Selection from crystals that contain indium by formation energy

Among 12 crystals that contain indium, a crystal with a formation energy of -1.4831 eV/atom, within 0.0500 eV/atom, is sought. Each candidate is calculated in turn with r2SCAN using VASP 6.6.1.

Previously calculated values of mean nearest-neighbour distance are as follows.

```
candidate    structure  mean nearest-neighbour distance (Å)
Ga3In2P5           R3m                                 2.41
InSbTe2           R-3m                                 3.15
In8As5P3            P2                                 2.59
YIn5N6           P-3m1                                 2.35
AlIn4N5            R3m                                 2.07
Na2InH4BrO4     P4/nmm                                 1.42
In3Ag3Sn2         Pmm2                                 2.90
GaInAg2O4         P2/c                                 2.05
GaIn2Se3          Immm                                 2.84
GaInSe3       P6_3/mmc                                 2.60
InAg2SbO5         P4mm                                 2.13
Al3In5N8          P3m1                                 2.00
```

The choice of candidates follows a trend seen in earlier results for crystals that contain indium, where a larger mean nearest-neighbour distance mostly goes with a higher formation energy.

Candidate 1 is GaIn2Se3, and the result is -0.4920 eV/atom.

The value lies above the target, so Al3In5N8, whose mean nearest-neighbour distance is smaller at 2.00 Å, is calculated next. It gives -0.5901 eV/atom.

Too high. Moving to a smaller mean nearest-neighbour distance, the next candidate is Na2InH4BrO4 (1.42 Å), with a result of -1.4515 eV/atom.

This matches the target within the tolerance, so this crystal is the one sought.